The question is which pressure brings the density of MgNiBi (half-Heusler) to 8.394 g/cm³, within 0.020 g/cm³. Calculations with r2SCAN in VASP answer it. The set of possible settings is limited to 0, 1, 2 and 3 GPa.

The search starts at 0 GPa. The result is 8.144 g/cm³. So far the result is too low. Since pressure raises the density, the next setting is 2 GPa. It gave 8.343 g/cm³. Right direction, too small a step. The next setting is 3 GPa. It yields 8.438 g/cm³. The search finds no suitable setting. 2 GPa and 3 GPa are adjacent, and 8.394 g/cm³ lies between their results. Both miss the tolerance. The best of the two is 3 GPa, at 8.438 g/cm³. A linear estimate places the target at about 2.5 GPa.